Which of 8 crystals of space group C2 that contain oxygen has a band gap of 4.87 eV, within a tolerance of 0.06 eV? To answer this, the band gap of individual candidates is calculated in turn with PBE in Quantum ESPRESSO. The calculations were performed on crystal structures that had first been relaxed with PBEsol.

The mean atomic mass of each candidate is already known and is listed in the following table.

```
candidate,mean atomic mass (u)
Ta2ZnO6,58.1
Ti3GeO8,28.7
Si3CO8,18.7
Ta2FeCuO7,53.9
Li2TaNbO6,38.4
Zr2HfO6,50.8
Si2SnO6,30.1
ScAlSi2O7,21.8
```

In selecting candidates, use is made of the observation, based on earlier results for crystals of space group C2 that contain oxygen, that a higher mean atomic mass is mostly associated with a smaller band gap.

As the first candidate, Ti3GeO8 is calculated, yielding a band gap of 3.58 eV.

The result is below the target, which points to a crystal with a lower mean atomic mass. For Si3CO8, with a mean atomic mass of 18.7 u, the value obtained is 5.96 eV.

Drawing a straight line through the two most recent results, the target corresponds to a mean atomic mass of roughly 23.3 u. Among the candidates left, ScAlSi2O7, with 21.8 u, lies closest, and its calculation gives 4.79 eV.

None of the untried candidates has a mean atomic mass between 18.7 u and 21.8 u, which is the range that the results and the guiding rule indicate for the wanted crystal. The search is therefore closed without a result. The nearest value obtained was 4.79 eV, for ScAlSi2O7.